Locating a crystal with a specified density among crystals of space group P-6m2

This workflow searches 16 crystals of space group P-6m2 for a density of 8.1 g/cm³, accepting results within 0.1 g/cm³. Each candidate is calculated in turn with rev-vdW-DF2 in VASP.

Each candidate's mean atomic mass has already been determined and is shown in the following table.

| candidate | mean atomic mass (u) |
|---|---|
| ZrTeSe | 99.3 |
| Ga2SbF | 70.1 |
| In2SbF | 92.6 |
| BaSiN2 | 48.4 |
| VTeSe | 85.8 |
| CrWTe4 | 124.4 |
| VCrTe4 | 102.2 |
| SiPbC2 | 64.8 |
| ZnPbSe2 | 107.6 |
| MoSnSe2S2 | 72.8 |
| Al2SbF | 48.7 |
| Mo3SnSe8 | 86.5 |
| Cu2PBr | 59.5 |
| ReMo3S8 | 60.9 |
| VMnTe4 | 102.7 |
| VNiBr2N2 | 49.6 |

In earlier results for crystals of space group P-6m2, crystals whose mean atomic mass is higher mostly have a density that is higher as well. This trend steers the search.

1. For the first candidate, VMnTe4, the result is 6.8 g/cm³.
2. The result lies below the target. We therefore move to a higher mean atomic mass and try CrWTe4 (124.4 u), which gives 8.1 g/cm³.

With this result inside the tolerance, the crystal sought has been found.